### Searching crystals of space group I4/mmm for a given density

The density is to be 8.887 g/cm³, within 0.200 g/cm³, for one of 10 crystals of space group I4/mmm. Candidates are calculated singly with MACE-MPA-0, using MACE.

The mean atomic mass, already known for each candidate, is listed below.

| candidate | mean atomic mass (u) |
|---|---|
| Si2P2O | 26.82 |
| LaIr2Si2 | 115.90 |
| TaNi2Si2 | 70.90 |
| Ba4TiNbSn2O12 | 55.98 |
| In2Pd | 112.02 |
| Ba4HfTi2SnO12 | 56.71 |
| EuAl4 | 51.98 |
| Ti3Nb2N5 | 39.94 |
| Ba2SrHf4SnO12 | 69.35 |
| Co3Cu | 60.09 |

In earlier results for crystals of space group I4/mmm, the mean atomic mass and density mostly rise together, a higher mean atomic mass going with a higher density. This shapes the choice. Candidate 1 is Si2P2O, with a density of 2.354 g/cm³. The value is too low. Moving to a higher mean atomic mass, LaIr2Si2 (115.90 u) gives 10.829 g/cm³. The value is too high. Moving to a lower mean atomic mass, In2Pd (112.02 u) gives 9.053 g/cm³. The result agrees with the target of 8.887 g/cm³ within the tolerance, so this is the crystal sought.